Find the strain along [001] under uniaxial stress for which the transverse strain of CoIrSi2 (P2_1) equals -0.782 %, within 0.090 %. The calculations use MACE-MPA-0 and run in MACE. Only the following settings can be computed: -2.4, -1.2, +1.2 and +2.4 %.

We start at +1.2 %. The result is -0.425 %.

We have a value that is too high. It is known that a crystal that is stretched in one direction usually shrinks across it. This points to +2.4 % as the next setting. That run gives -0.824 %.

This value is close enough to the target of -0.782 %. The search stops here.

Between the runs, interpolation puts the exact value of -0.782 % at about +2.27 %.